The goal is a maximum zone-centre phonon frequency without LO shift of 577.68 cm⁻¹, within 40.00 cm⁻¹, among 12 crystals of four elements. The candidates are calculated one by one with MACE-MPA-0 in MACE 0.3.16.

The mean atomic mass is already known for every candidate and is listed below.

```
candidate,mean atomic mass (u)
TiAlNiRu (P4mm),58.65
PdPt3Si3Ge (Pm),106.07
Mn2CdSnO6 (R3),43.70
RuSnPb2O6 (I4/m),73.02
Al4CoCuO8 (F-43m),25.60
Sr2MgBiO6 (Fm-3m),50.45
Zn4B3SbO10 (Cm),31.98
BaSrGe2O6 (Fm-3m),46.62
YTi2CoH6 (Amm2),24.96
BaLa2HfO6 (R32),68.96
ZrRuPb2O6 (P4mm),70.27
Zn3TeSeS (P3m1),72.46
```

The choice is guided by a pattern seen in earlier results for crystals of four elements: a higher mean atomic mass mostly comes with a lower maximum zone-centre phonon frequency without LO shift.

1. For TiAlNiRu, the first candidate, the calculation yields 346.78 cm⁻¹.
2. Below target. A candidate with a lower mean atomic mass is taken: Mn2CdSnO6, mean atomic mass = 43.70 u, giving 576.52 cm⁻¹.

For Mn2CdSnO6 we obtain 576.52 cm⁻¹, close enough to 577.68 cm⁻¹, and the search stops after two runs.